The search covers 10 crystals of space group Fm-3m, looking for a band gap of 2.12 eV give or take 0.10 eV. Each candidate is calculated in turn, with rSCAN in GPAW. The structures had been relaxed beforehand with r2SCAN. The mean atomic mass of each candidate is already known and is listed below.

| candidate | mean atomic mass (u) |
|---|---|
| SnF3 | 44 |
| Cs2LiLuCl6 | 66 |
| K2CuSbBr6 | 74 |
| GeF3 | 32 |
| PbF3 | 66 |
| K2TiCl6 | 38 |
| Cs2AgBiCl6 | 80 |
| SiF3 | 21 |
| Rb2TiCl6 | 48 |
| Cs2PtBr6 | 104 |

Earlier results for crystals of space group Fm-3m show that those with a higher mean atomic mass mostly have a smaller band gap. This guides the choice here, though the rule is drawn from crystals of space group Fm-3m only.

First candidate: SiF3. It gives 4.64 eV. Since the value is too high, Cs2LiLuCl6 is chosen for its higher mean atomic mass of 66 u. Its result is 5.82 eV. The result for Cs2LiLuCl6 moved away from the target, against the rule of thumb. So mean atomic mass is not all that counts. The search continues. Since the value is too high, Cs2PtBr6 is chosen for its higher mean atomic mass of 104 u. Its result is 1.53 eV. Since the value is too low, Cs2AgBiCl6 is chosen for its lower mean atomic mass of 80 u. Its result is 2.15 eV. This crystal is the one sought. The search is complete after four runs.